## Finding the biaxial strain in the (001) plane at which Ba3Ti2SnO9 (Cmmm) reaches a target density

At which biaxial strain in the (001) plane does the density of Ba3Ti2SnO9 (Cmmm) reach 6.32 g/cm³, within 0.02 g/cm³? This question is answered by calculations with PBE in GPAW. Runs are available at -3, -2, -1 and 0 % and at no other settings.

At 0 %, the calculation yields 6.29 g/cm³. It is known that stretching a crystal usually lowers its density. With the present value too low, the search therefore continues with −2 %, and the result is 6.45 g/cm³. Since the results at −2 % and 0 % enclose the target, −1 % is chosen next. The value there is 6.37 g/cm³. The search ends without a setting that meets the tolerance. Between the neighbouring settings −1 % and 0 % the result passes the target of 6.32 g/cm³, yet both results lie outside the tolerance. The best available is 0 %, which gives 6.29 g/cm³, and a straight-line estimate puts the target at about −0.4 %.